**Among crystals of space group I4mm, one crystal with the wanted density**

Calculations with MACE-MPA-0 in MACE are made for one candidate after another, to find which of 14 crystals of space group I4mm has a density of 7.316 g/cm³ within 0.200 g/cm³.

Each candidate's mean atomic mass is known beforehand and given in the table.

| candidate | mean atomic mass (u) |
|---|---|
| Ba3SrTa2In2O12 | 64.2 |
| Ni6SbTe2 | 81.0 |
| SrCaMoO4 | 41.1 |
| SrPCl | 51.3 |
| ZrHfZn | 111.7 |
| Sr2Mg3InAg2 | 72.3 |
| HfTiVN3 | 53.2 |
| ZrNbAlN3 | 42.2 |
| ScGaInSb3 | 99.1 |
| SrLaAlO4 | 45.4 |
| Sr3ZrTiO7 | 42.8 |
| Cu2AuPdSn2 | 111.3 |
| ScIrSi3 | 64.3 |
| GdAl3Au | 87.0 |

The choice is guided by earlier results for crystals of space group I4mm: in these, a higher mean atomic mass mostly accompanies a higher density. The search begins with Sr2Mg3InAg2. Its density is calculated as 4.527 g/cm³. The result falls short of the target, so the search turns to a higher mean atomic mass. With Cu2AuPdSn2, whose mean atomic mass is 111.3 u, the value is 10.228 g/cm³. A linear estimate places the target at a mean atomic mass of about 91.4 u. Among the remaining candidates, GdAl3Au is nearest with 87.0 u, and its result is 7.294 g/cm³. This matches the target of 7.316 g/cm³ within the tolerance, so the search is complete.